We look for the biaxial strain in the (0001) plane at which CrMoN2 (P-3m1) has a Fermi velocity of 4.25 ×10⁵ m/s, within 0.02 ×10⁵ m/s, and run PW91 calculations in SIESTA 5.4.2 to find it. The crystal structures come from an earlier relaxation with PBEsol. Runs exist only at the following settings: -1, 0, +1 and +2 %.

At 0 %, the first calculation yields 4.54 ×10⁵ m/s. Since the value is too high and one run gives no direction, the next run goes to +2 %. It returns 4.24 ×10⁵ m/s. This lies within the tolerance, so the search stops.